Adjusting the biaxial strain in the (10-10) plane to set the minimum direct gap of AlN (wurtzite)

We sought the biaxial strain in the (10-10) plane at which the minimum direct gap of AlN (wurtzite) reaches 5.49 eV, within 0.01 eV, using HSE06+D3(BJ) calculations in VASP. The crystal structures used in these calculations had previously been relaxed at the PBEsol level. Runs can be carried out only at -0.5, 0, +0.5 and +1 %, with no intermediate settings.

At 0 %, the initial run returns 5.54 eV. With the value above the target and only one point available, we added a run at +0.5 %, which yields 5.50 eV. With this result inside the tolerance, the search stops, having taken two runs in total.